The volume per atom of SnSiO4 (Cmmm) depends on the biaxial strain in the (010) plane, and SevenNet-l3i5 runs in SevenNet are used to find where it reaches 9.958 Å³, within 0.020 Å³. Only the settings -1, -0.5, 0, +0.5 and +1 % are supported for runs.

A first calculation at 0 % gives 10.146 Å³. It is known that stretching a crystal usually gives it more volume. As the value so far is too high, -1 % is the appropriate next setting. It yields 9.964 Å³. The result matches the target 9.958 Å³ within the tolerance, so no further runs are needed.